# Which pressure brings Si3GeSnC3 (P3m1) to the target volume per atom?

Here we search for the pressure at which the volume per atom of Si3GeSnC3 (P3m1) equals 13.608 Å³ to within 0.050 Å³, using PBEsol in GPAW. Calculations are only available at the following settings: 0, 3, 6, 9 and 12 GPa.

We start at 12 GPa, which gives 13.000 Å³.
The value so far is too low. Since pressure lowers the volume per atom, the next setting to try is 9 GPa, which gave 13.217 Å³.
Drawing a straight line through the last two results puts the target at about 3.6 GPa. We run at 3 GPa, the closest setting available, and get 13.705 Å³.
The target lies between the results at 3 GPa and 9 GPa, so we try 6 GPa, which lies between them. It gives 13.452 Å³.
The target of 13.608 Å³ lies between the results for 3 GPa and 6 GPa, which are neighbouring settings, but neither is within the tolerance. The closer one is 3 GPa, with 13.705 Å³. A straight line between the two results reaches the target at about 4.2 GPa.